## The pressure needed for a given lattice parameter c of SiO2 (Cc)

The aim is a lattice parameter c of 7.76 Å for SiO2 (Cc), within 0.03 Å, by changing the pressure. Each setting was calculated with PET-OMAD-S, using UPET 0.3.1. Keep in mind that we can only run the calculations at 0, 3, 6 and 9 GPa, so the answer has to be one of those settings.

A first run at 0 GPa gives 8.37 Å. The current result is too high, and pressure usually shortens the lattice parameters. Putting those two together, the next setting to try was 3 GPa. It gave 8.01 Å. From the last two runs, a linear estimate gives about 5.1 GPa. Taking the nearest available setting, 6 GPa, the result is 7.85 Å. The last two points, joined by a straight line, hit the target at about 7.7 GPa. The nearest setting to that is 9 GPa, which comes out at 7.75 Å. That is within the tolerance, so the search stops here.